To find a crystal with a net spin moment per atom of 0.40 μB, within 0.02 μB, among 9 crystals that contain manganese, the candidates are calculated successively with PBE in Quantum ESPRESSO. Relaxation of the crystal structures was carried out in advance with LDA. The table below lists the density of states near the Fermi level of each candidate, taken from earlier calculations.

```
candidate	structure	DOS within 0.2 eV of the Fermi level (states/eV per atom)
VMnO4	Cmmm	0.5
MnZn2Ni	P4/mmm	0.6
Mn6ZnAgN2	P4/mmm	0.8
MnZn3Be3Co	P-4m2	0.5
MnTe	NiAs type	1.2
MnAuC2O6	R-3	0.4
Mn6ZnAuN2	P4/mmm	0.7
La2Mn3AuSi4	P-4m2	0.7
MnSe	rock salt	0.6
```

The choice is guided by a trend in earlier results for crystals that contain manganese: those with a higher density of states near the Fermi level mostly show a larger net spin moment per atom.

1. The search begins with La2Mn3AuSi4, whose net spin moment per atom is calculated to be 0.63 μB.
2. Being too high, this value points to a crystal with a lower density of states near the Fermi level. MnSe, with 0.6 states/eV per atom, is calculated next and gives 2.08 μB.
3. The result for MnSe has moved away from the target, contrary to the rule of thumb, which indicates that the density of states near the Fermi level is not the only factor involved. The search nonetheless continues. Since the value exceeds the target, the next candidate should have a lower density of states near the Fermi level. The choice falls on MnAuC2O6 (0.4 states/eV per atom), which gives 0.40 μB.

The result matches the target of 0.40 μB, so this crystal is the one sought.